Using VASP with r2SCAN, we search for the pressure at which the lattice parameter a of CoRuSi4 (R-3m) equals 3.706 Å within 0.002 Å. The runs are restricted to 0, 1.5, 3 and 6 GPa, and no other settings can be used.

A first run at 0 GPa yields 3.716 Å. At this stage the value is too high. We know that pressure usually shortens the lattice parameters, so we move to 3 GPa and obtain 3.697 Å.

A straight line through the last two runs reaches the target at about 1.6 GPa. The nearest available setting is 1.5 GPa, which gives 3.706 Å. As this falls within the tolerance, we stop the search, having made three runs in total.